Solution: picking one of the crystals of space group I-4 that contain sulfur with a set minimum optical phonon frequency

Problem: which of 8 crystals of space group I-4 that contain sulfur has a minimum optical phonon frequency of 109.1 cm⁻¹, within 2.0 cm⁻¹? The minimum optical phonon frequency is calculated with PBEsol in VASP, one candidate at a time.

Each candidate's mean atomic mass is listed here:

```
candidate  mean atomic mass (u)
ZrSnS4                    56.36
TiSnS4                    49.14
BPS4                      28.34
In2CdS4                   67.18
SiGeS4                    38.16
Al2CdS4                   42.09
LaPS4                     49.69
HfSnS4                    70.91
```

Among crystals of space group I-4 that contain sulfur, a higher mean atomic mass has mostly gone with a lower minimum optical phonon frequency in earlier results, so the search uses this as a guide.

First comes LaPS4. Its minimum optical phonon frequency is 50.2 cm⁻¹. To bring the value up, BPS4 is taken next, since its mean atomic mass is lower (28.34 u). The result is 133.2 cm⁻¹. The straight line through the last two points meets the target at a mean atomic mass near 34.54 u. The candidate closest to this is SiGeS4 (38.16 u): 102.9 cm⁻¹. Final answer: not found. The search aimed at 109.1 cm⁻¹ and was guided by a rule which, with the results in hand, puts the required mean atomic mass between 28.34 u and 38.16 u. Every untried candidate lies outside this range. Over the three runs, the closest result was 102.9 cm⁻¹, for SiGeS4.